Among 9 films that contain tungsten, we look for one with a surface energy of 2.586 J/m², to within 0.090 J/m². Each candidate is calculated in turn with r2SCAN, using the unnamed code.

Before choosing, we list the mean nearest-neighbour distance of each candidate, which earlier calculations have already provided.

\begin{tabular}{lrrr}
\hline
candidate & crystal structure & film & mean nearest-neighbour distance (Å) \\
\hline
W3MoSi8(010) & Cmmm & 7.9 Å & 2.52 \\
W3Mo2(010) & Fmmm & 8.9 Å & 2.67 \\
WO3(11-20) & P6/mmm & 12.4 Å & 1.90 \\
TiWO4(100) & P-42\_1m & 9.6 Å & 1.89 \\
AlWO4(110) & C2/m & 4.8 Å & 1.83 \\
Nb2W(001) & I4/mmm & 19.4 Å & 2.77 \\
VW3(010) & Cmmm & 6.7 Å & 2.65 \\
Ta4WMo5(110) & P4/mmm & 9.0 Å & 2.71 \\
ScWO4(010) & Cmmm & 10.4 Å & 1.97 \\
\hline
\end{tabular}

We are guided by earlier results for films that contain tungsten, in which those with a larger mean nearest-neighbour distance mostly show a higher surface energy. First we calculate WO3(11-20) and obtain 1.261 J/m². That is too low, so we turn to a crystal with a larger mean nearest-neighbour distance: W3MoSi8(010), whose mean nearest-neighbour distance is 2.52 Å. It gives 2.564 J/m². This is the crystal we were looking for, and the search ends here.